The task was to set the strain along [010] under uniaxial stress so that AlCuAgPt (Pmmm) had a uniaxial stress of −0.29 GPa, within 0.06 GPa. Calculations with PBEsol in VASP answered it. The answer had to come from runs at -1, -0.5, +0.5 and +1 %. Those were the only settings allowed.

First we tried +0.5 %. That gave 0.32 GPa.
More stretching needs more tensile stress. The value so far was too high, so this fixed the side to search. We ran −1 % and obtained −0.53 GPa.
A straight line through the last two runs reached the target at about −0.58 %. The nearest available setting was −0.5 %. It gave −0.28 GPa.
The target was −0.29 GPa, and this result fell within the tolerance. The search ended.